## Tuning the uniaxial stress of W5Te8 (C2/m) by strain along [001] under uniaxial stress

The task in this entry is to find the strain along [001] under uniaxial stress at which the uniaxial stress of W5Te8 (C2/m) comes to 1.0 GPa, with a tolerance of 0.2 GPa. I use PBEsol in VASP 6.6.1. Only the settings -1.5, -0.75, +0.75 and +1.5 % are open to calculation.

The first run, at +1.5 %, gives 1.8 GPa. The value so far is too high. Since more stretching needs more tensile stress, I move to +0.75 %, which gives 0.9 GPa. This result lies close enough to 1.0 GPa, and the search ends after two runs. Exactly 1.0 GPa would, by interpolation between the runs, lie at about +0.833 %.